**The density of WMoC (Pnc2) as a function of strain along [100] under uniaxial stress**

I looked for the strain along [100] under uniaxial stress at which WMoC (Pnc2) has a density of 12.692 g/cm³, allowing 0.006 g/cm³ either way, and used MACE-MPA-0 in MACE for every run. The settings are limited to 0, +1, +2 and +3 %, so any run has to use one of them.

I began with a run at 0 % and got 12.814 g/cm³. The value so far is too high. Since stretching a crystal usually lowers its density, I moved to +1 %, which gave 12.775 g/cm³.

Following a straight line through the last two runs leads to about +3.1 %. The nearest available setting, +3 %, gave 12.690 g/cm³. Since this lies within the tolerance, no further runs were needed. The search took three runs in total.